Search among crystals that contain carbon for a given elastic constant C33

This section looks among 16 crystals that contain carbon for one whose elastic constant C33 lies within 20 GPa of 375 GPa. Each candidate was calculated in turn with PET-OMat-S in UPET 0.3.1.

Earlier calculations provide the following values of the volume per atom for the candidates.

```
candidate  structure  volume per atom (Å³)
Al4SiC2          R3m                14.011
HfTi3C3N         R3m                10.661
VCr5C4         P-3m1                 9.800
Na4Mg2CS2     P4/mmm                20.748
V3Al2WC2        P3m1                12.410
Ge3Pb2C3        P3m1                17.601
TaMnC          I-4m2                12.363
HfAlSiC          R3m                14.493
TaMo2CN2        P3m1                10.550
HfVSiC        P4/mmm                14.360
TaNbCN          R-3m                11.230
NbAlSiC        P-3m1                13.768
Ta2WC3         P-3m1                10.975
Zr2Hf2CN3        R3m                12.142
Li6CS          P-6m2                12.293
ZnAl3C3          R3m                11.868
```

The choice was guided by earlier results for crystals that contain carbon, in which a larger volume per atom mostly came with a lower elastic constant C33.

A first calculation for HfTi3C3N gave 463 GPa. This is too high, so I turned to a crystal with a larger volume per atom: Zr2Hf2CN3, whose volume per atom is 12.142 Å³. It gave 395 GPa. With this result inside the tolerance, this crystal is the one sought, found after two runs.